Finding the pressure for a set lattice parameter c in FeC5O5 (C2/c)

At which pressure does the lattice parameter c of FeC5O5 (C2/c) come to 8.3943 Å, within 0.0300 Å? Calculations with r2SCAN+D3(BJ) in VASP answer this. Runs are possible at 0, 1.5, 3 and 6 GPa only.

A first run at 1.5 GPa returns 8.7627 Å. The current value is too high. It is known that pressure usually shortens the lattice parameters. This points the search to 6 GPa, and the run there gives 8.4139 Å. This result is close enough to 8.3943 Å, and the search ends after two runs.